## Minimum direct gap of ZnO (rock salt) as a function of shear strain between [110] and [001]

At which shear strain between [110] and [001] does the minimum direct gap of ZnO (rock salt) reach 2.901 eV, within 0.010 eV? Calculations with r2SCAN in GPAW answer this. Runs are available only at 0, +1.5, +3 and +4.5 %.

The first run, at 0 %, gives 3.025 eV.

The starting setting lay at the limit of the range, and its value exceeded the target. All remaining candidates lay on one side of it. +3 % was tried next and gave 2.900 eV. The target of 2.901 eV is met within the tolerance, and the search is complete.